Find, among 13 crystals that contain aluminium, one with a minimum direct gap of 3.181 eV within 0.200 eV. Each candidate is calculated in turn with G0W0@PBEsol in VASP. The structures had been relaxed beforehand with a different method, PBE. The candidates, with their known mean atomic mass:

| candidate | structure | mean atomic mass (u) |
|---|---|---|
| AlBN2 | P3m1 | 16.45 |
| LaAlO3 | R-3c | 42.78 |
| ScAl2GaO6 | R3 | 26.46 |
| GaAlSb2 | R3m | 85.06 |
| GaAlN2 | P-4m2 | 31.18 |
| Al2InBN4 | P3m1 | 29.45 |
| Al4AsP3 | P-4m2 | 34.47 |
| AlGaCu2O4 | P-3m1 | 35.97 |
| InAlN2 | R3m | 42.45 |
| Al3BN4 | Pmm2 | 18.47 |
| ScAlO3 | R32 | 23.99 |
| Al3InN4 | P-6m2 | 31.47 |
| Al4As3P | Amm2 | 45.46 |

For crystals that contain aluminium, earlier results show that those with a higher mean atomic mass mostly have a smaller minimum direct gap, so the choice follows mean atomic mass.

The search begins with GaAlN2, giving 4.101 eV. Since the value is too high, InAlN2 follows, its mean atomic mass being higher at 42.45 u. It yields 1.581 eV. A straight line through the last two results puts the target at a mean atomic mass of about 35.29 u. Of the crystals left, AlGaCu2O4 comes nearest (35.97 u), and it gives 3.255 eV. This is the crystal sought, found after three runs.